**Determination of the thickness of a film with (11-20) faces that sets the surface energy of CaGa2 (P6/mmm)**

Target: a surface energy of 0.861 J/m² for CaGa2 (P6/mmm), within 0.005 J/m². Variable: thickness of a film with (11-20) faces. Method: PBE in GPAW. Only the settings 4.3, 6.5, 8.6 and 10.8 Å are accessible to the calculations.

A first calculation at 6.5 Å gives 0.939 J/m².

Above target. To find the direction, the next run is made at 10.8 Å, which gives 0.968 J/m².

The value moved away from the target, so the setting is changed the other way, to 4.3 Å. Result: 0.858 J/m².

That lies within the tolerance, so no further run is needed. Total: three runs.